**Controlling the density of Mn4Ni3Pd (Im-3m) through the biaxial strain in the (111) plane**

We searched for the biaxial strain in the (111) plane that brought the density of Mn4Ni3Pd (Im-3m) to 8.802 g/cm³, within 0.020 g/cm³, using LDA calculations performed with Quantum ESPRESSO. The grid of settings comprised 0, +1, +2 and +3 % only.

At 0 %, the initial calculation yielded 8.928 g/cm³. The result was too high. It is known that stretching a crystal usually lowers its density. The search therefore moved to +1 %, and this run gave 8.794 g/cm³. The result met the target of 8.802 g/cm³ within the tolerance, so no further runs were made. Between the runs, interpolation gave about +0.94 % as the setting for exactly 8.802 g/cm³.